Target: a mean nearest-neighbour distance of 2.5834 Å for Si7Sn9 (Cmm2), within 0.0010 Å, set by biaxial strain in the (001) plane. Runs use MACE-MPA-0 in MACE. The accessible settings are limited to -1.6, -0.8, 0, +0.8 and +1.6 %.

First run: 0 %, with 2.5774 Å.

The current value is too low. It is known that stretching a crystal usually moves its atoms apart, so the search moves to +1.6 % and obtains 2.5891 Å.

By a straight line through the last two results, the target lies at about +0.82 %. Run at the nearest setting, +0.8 %: 2.5833 Å.

With 2.5833 Å at +0.8 %, the target is reached after three runs.